### Among films with (110) faces, one crystal with the wanted surface energy

Which of 9 films with (110) faces has a surface energy of 1.13 J/m², within 0.03 J/m²? The surface energy is calculated with r2SCAN+D4 in the unnamed code, one candidate at a time. Earlier calculations provide the mean nearest-neighbour distance of each candidate, as listed below.

| candidate | crystal structure | film | mean nearest-neighbour distance (Å) |
|---|---|---|---|
| Cd2SeS(110) | I-42d | 8.4 Å | 2.517 |
| GaSb(110) | zinc blende | 8.8 Å | 2.634 |
| ZnTe(110) | zinc blende | 8.7 Å | 2.591 |
| CdSiBi2(110) | I-42d | 11.5 Å | 2.717 |
| Mg3ZnO4(110) | P4/mmm | 10.6 Å | 2.092 |
| ThSiO4(110) | I4_1/amd | 10.1 Å | 1.752 |
| ZnCdO2(110) | P4/mmm | 9.0 Å | 2.160 |
| MgF2(110) | rutile | 13.1 Å | 1.946 |
| Cu2SiS3(110) | Cmc2_1 | 16.3 Å | 2.152 |

Previous results for films with (110) faces reveal that the mean nearest-neighbour distance and the surface energy tend to move in opposite directions, those with a larger mean nearest-neighbour distance mostly having a lower surface energy. This helps to narrow the search.

The search starts with CdSiBi2(110), which gives 0.45 J/m². Since the value is too low, the next candidate should have a smaller mean nearest-neighbour distance. Mg3ZnO4(110), with 2.092 Å, gives 1.15 J/m². With this value close to 1.13 J/m², the search has found its crystal after two runs.